## Finding a crystal with a target change in volume per atom among bismuth-doped crystals

We searched 14 bismuth-doped crystals for one with a change in volume per atom of 3.23 %, to within 0.20 %. Candidates were calculated one after the other with PBE in VASP 6.6.1. The table below gives the distance to the site's neighbours for each candidate, as obtained in earlier calculations.

| candidate | crystal structure | defect | mean distance to neighbours (Å) |
|---|---|---|---|
| Si5Sn | P2/m | Bi-doped, cell of 24 atoms | 2.737 |
| Si7Sn | R3m | Bi-doped, cell of 32 atoms | 2.657 |
| Mg3Zn2CdO6 | P3m1 | Bi-doped, cell of 36 atoms | 2.301 |
| NaYS2 | R-3m | Bi-doped, cell of 28 atoms | 2.826 |
| Cu2Sb | P4/nmm | Bi-doped, cell of 24 atoms | 2.862 |
| SiGe | R3m | Bi-doped, cell of 42 atoms | 2.705 |
| ZnSe | I-4m2 | Bi-doped, −1% biaxial strain in the (001) plane, cell of 32 atoms | 2.645 |
| ZnHgTeS | R3m | Bi-doped, cell of 28 atoms | 2.733 |
| HgCdTe2 | P-4m2 | Bi-doped, cell of 32 atoms | 3.067 |
| Si2GeSnO8 | Pmmm | Bi-doped, cell of 48 atoms | 2.124 |
| ZnHgC2O6 | R-3 | Bi-doped, cell of 40 atoms | 2.424 |
| CoCl2 | I-42d | Bi-doped, cell of 30 atoms | 2.652 |
| Sr2CoH6 | Fm-3m | Bi-doped, cell of 36 atoms | 2.703 |
| ZrSi5N8 | I-4 | Bi-doped, cell of 28 atoms | 2.232 |

For bismuth-doped crystals, earlier results indicate that the change in volume per atom is mostly smaller where the distance to the site's neighbours is larger. The choice of candidates follows this trend. For the first candidate, Bi-doped Si5Sn, the calculation yields a change in volume per atom of 0.48 %. This is too low, so the next candidate should have a smaller distance to the site's neighbours. We chose Bi-doped ZrSi5N8, with a distance to the site's neighbours of 2.232 Å, which gives 4.44 %. The linear estimate based on the last two results is a distance to the site's neighbours of about 2.386 Å. We therefore calculated Bi-doped ZnHgC2O6, whose distance to the site's neighbours of 2.424 Å is the closest among those left, and obtained 3.23 %. This crystal satisfies the target of 3.23 %, which ends the search.